Searching crystals that contain vanadium for one with the wanted mean nearest-neighbour distance

The question was which of 11 crystals that contain vanadium has a mean nearest-neighbour distance of 2.5739 Å, to within 0.0200 Å. I calculated the mean nearest-neighbour distance for one candidate at a time with LAK in VASP 6.6.1.

Here are the candidates with their mean atomic mass, which we already know:

| candidate | structure | mean atomic mass (u) |
|---|---|---|
| TaNb2VN4 | Pmm2 | 59 |
| VN | WC type | 32 |
| NbV | Cmmm | 72 |
| VGa | P4/mmm | 60 |
| VAu | P4/nmm | 124 |
| VW2Si6 | Fmmm | 65 |
| VMo3 | Immm | 85 |
| TiVRu2 | Heusler | 75 |
| ZrTaV2Ge2 | P4mm | 87 |
| VSi2 | I4/mmm | 36 |
| VPt | Pmma | 123 |

I chose candidates with one trend in mind: in earlier results for crystals that contain vanadium, those with a higher mean atomic mass tend to have a larger mean nearest-neighbour distance. For VPt, the first candidate, the mean nearest-neighbour distance came out as 2.6861 Å. With the result too high, I turned to ZrTaV2Ge2, which has a lower mean atomic mass (87 u), and obtained 2.6440 Å. Too high, so I moved to a crystal with a lower mean atomic mass, namely TiVRu2 (75 u), which gave 2.6545 Å. The value for TiVRu2 moved away from the target rather than towards it, a sign that the mean atomic mass alone doesn't decide things. With the result too high, I turned to VW2Si6, which has a lower mean atomic mass (65 u), and obtained 2.5838 Å. So this is the crystal in question, and the search ended after four runs.